We want to find the biaxial strain in the (100) plane at which CoNiPt2 (Cmmm) has a mean nearest-neighbour distance of 2.6170 Å, to within 0.0020 Å, using EAM in LAMMPS 22 Jul 2025. Runs are only possible at the following settings: -0.75, 0, +0.75 and +1.5 %.

A first run at 0 % comes out at 2.6033 Å.

Our current value is too low. Physics points the way here: stretching a crystal usually moves its atoms apart. Following that, we moved to +1.5 % and obtained 2.6207 Å.

Since the results at 0 % and +1.5 % bracket the target, we try +0.75 %, which lies between them, and get 2.6122 Å.

No available setting gives a result within the tolerance. The target, 2.6170 Å, falls between what +0.75 % and +1.5 % produce, and these two are neighbours in the range. Of them, +1.5 % comes closest at 2.6207 Å. Interpolating linearly between the two results puts the target at roughly +1.17 %.